The aim is to find, among 9 films with (001) faces that contain nickel, one with a maximum atomic spin moment of 0.749 μB, within 0.080 μB. We calculate the maximum atomic spin moment for one candidate at a time with PBE in VASP 6.6.1. Earlier calculations have already provided the density of states near the Fermi level for all candidates. They are:

| candidate | crystal structure | film | DOS within 0.2 eV of the Fermi level (states/eV per atom) |
|---|---|---|---|
| Ni3Pt(001) | C2/c | 3.7 Å | 1.635 |
| Fe3Ni2(001) | C2/m | 5.5 Å | 1.086 |
| Fe2Ni2Pd(001) | – | 13 Å, Pd at the surface | 0.926 |
| Ni(001) | fcc | 10.5 Å | 1.692 |
| FeNiCuO3(001) | – | 13 Å, Cu at the surface | 0.489 |
| Fe3Ni4(001) | C2/m | 11.6 Å | 1.004 |
| Fe2CoNi2(001) | – | 13 Å, Co at the surface | 1.028 |
| Fe2CoNi(001) | Cmcm | 6.2 Å | 0.919 |
| Ni3Pt2(001) | C2/m | 4.2 Å | 1.730 |

The choice is guided by earlier results for films with (001) faces that contain nickel, where the maximum atomic spin moment is mostly smaller when the density of states near the Fermi level is higher.

The search begins with FeNiCuO3(001), at 3.779 μB.

The result is above the target, so the next candidate should have a higher density of states near the Fermi level. Ni3Pt(001), with 1.635 states/eV per atom, comes out at 0.823 μB.

That matches the target of 0.749 μB, so the search ends here.